At which thickness of a film with (100) faces does the minimum direct gap of Cs2SnBrCl5 (I4mm) reach 2.806 eV, within 0.020 eV? This was determined with PBEsol calculations in Quantum ESPRESSO. At 3.7, 7.4, 11.1 and 14.8 Å, and at no other setting, runs could be performed.

A value of 2.372 eV is obtained in the first run, at 11.1 Å. This is below the target, and since a single run does not show which direction to take, a second run follows at 7.4 Å, giving 2.578 eV. Still short of the target, the search continues further on at 3.7 Å, where the result is 2.802 eV. Since this is within the tolerance, no further runs are needed, and the search is complete after three runs.

For reference, the runs discussed above are summarized below in chronological order.

| thickness (Å) | minimum direct gap (eV) |
|---|---|
| 11.1 | 2.372 |
| 7.4 | 2.578 |
| 3.7 | 2.802 |